**Control of the strain normal to the plane of TiH2 (I4/mmm) by the biaxial strain in the (001) plane**

Which biaxial strain in the (001) plane gives TiH2 (I4/mmm) a strain normal to the plane of -1.721 %, within 0.200 %? Runs with r2SCAN in VASP settle the question. Calculations are available only at the following settings: -1.6, -0.8, +0.8 and +1.6 %.

The first run, at +0.8 %, gives -0.909 %.

The result is too high, and because a crystal that is stretched in a plane usually gets thinner across it, the next setting is +1.6 %. It yields -1.738 %. The target of -1.721 % is thus met within the tolerance, and the search stops here.